At what biaxial strain in the (0001) plane does Al7As5P2 (R3m) reach a band gap of 1.463 eV, within 0.007 eV? I addressed this with a series of PBE calculations in Quantum ESPRESSO. Calculations can be carried out only at the following settings: -1, -0.5, 0, +0.5 and +1 %.

The first run, at 0 %, gave 1.416 eV. The result is too low, but one point cannot show the direction of change, so I added a run at +0.5 %. This gave 1.451 eV.

This step went the right way but fell short, so the next run used +1 %. It gave 1.468 eV. With this value inside the tolerance, I stopped the search after three runs in total. If I interpolate between the runs, I obtain about +0.853 % as the setting giving exactly 1.463 eV.